# The shear strain between [1-100] and [11-20] at which SnS2 (P6_3mc) reaches a target mean nearest-neighbour distance

We want to find the shear strain between [1-100] and [11-20] at which the mean nearest-neighbour distance of SnS2 (P6_3mc) reaches 2.616 Å, within 0.001 Å. To answer this, we run calculations with optB88-vdW in CP2K 2026.2. Only the settings 0, +0.75, +1.5 and +2.25 % are open to us for calculations.

The search starts at 0 %, where the result is 2.628 Å. I start at one end of the range, and the result is too high. This leaves settings on one side only. With +1.5 %, the value becomes 2.616 Å. This meets the target of 2.616 Å within the tolerance, and the search finishes after two runs.